Using MACE-MPA-0+D3(BJ) in MACE, I looked for the biaxial strain in the (010) plane at which the strain normal to the plane of Sr2ZrO4 (Pbam) equals −0.59 % to within 0.10 %. I could only run the calculations at -1, -0.5, +0.5 and +1 %, so the answer has to come from those settings.

The first calculation, at −0.5 %, comes out at 0.55 %. So far the value was too high. It is well established that a crystal that is stretched in a plane usually gets thinner across it, so the next setting to try was +0.5 %, and it gave −0.54 %. This falls within the tolerance, and I stopped there.